This section shows how the share of Se replaced by Te needed for a mean nearest-neighbour distance of 2.67 Å in Sn4Se3S5 (R3m) can be found by calculation. We accept a deviation of 0.01 Å and use PBE in GPAW. In the present case, a calculation can be run at 0, 33.3, 66.7 and 100 % only.

To begin with, we try 100 %, and the result is 2.70 Å. Since the first run sat at the edge of the available settings and its value was too high, the remaining settings all lie on one side. Of these, 66.7 % is tried next and gives 2.67 Å. This completes the search: 66.7 % gives 2.67 Å, which meets the target. It took two runs in all.